## Determination of the pressure at which LiBiO3 (R-3c) attains a target minimum direct gap

The question addressed here was at which pressure the minimum direct gap of LiBiO3 (R-3c) would equal 0.88 eV to within 0.01 eV. It was answered with optB86b-vdW calculations in VASP. Structural relaxation had been carried out beforehand with r2SCAN, and those structures were used without change. The grid of settings comprised 0, 2.5, 5 and 7.5 GPa only.

The initial setting was 2.5 GPa, giving 0.95 eV.

A second run was needed to determine the direction, because the value was too high. At 5 GPa it gave 1.02 eV.

According to a linear estimate based on the last two runs, the target lay at about 0.0 GPa. The next run was therefore made at 0 GPa, giving 0.88 eV.

With this result inside the tolerance, the search ended.

For reference, the runs were collected in the table below, arranged in the sequence in which they were made.

\begin{tabular}{lr}
\hline
pressure (GPa) & minimum direct gap (eV) \\
\hline
2.5 & 0.95 \\
5 & 1.02 \\
0 & 0.88 \\
\hline
\end{tabular}